At which share of Ru replaced by Ni does the volume per atom of AlRu (CsCl type) come to 11.772 Å³, give or take 0.070 Å³? We answer this with PET-OMAD-S runs in UPET. The available settings are limited to 0, 33.3, 66.7 and 100 %, and the answer must be sought among these.

First run at 0 %: 13.154 Å³. Since the first run already used an extreme setting and its value was too high, the search can only move one way. 66.7 % is next and gives 12.232 Å³.

The linear estimate says about 100 %. We ran the nearest available setting, 100 %, and got 11.735 Å³. This falls within the tolerance of the target, and the search ends after three runs.